Using the share of Si replaced by Ge to bring the transverse speed of sound of Si (diamond) to a chosen value

What we set out to find was the share of Si replaced by Ge that brought the transverse speed of sound of Si (diamond) to 4.6 km/s within 0.1 km/s, using MACE-MPA-0 calculations in MACE 0.3.16. Only the settings 0, 25, 62.5, 87.5 and 100 % are admissible for the calculations.

To begin with we ran at 87.5 %, and the result was 3.0 km/s. That was too low, and from one run we could not tell which way to move, so we ran a second one at 62.5 %. It gave 3.2 km/s.

The direction was right but the step was too short. The next run, further on at 25 %, gave 3.8 km/s. That step went the right way but not far enough, so we went further, to 0 %. It gave 4.6 km/s. This was close enough to 4.6 km/s, so no further runs were needed.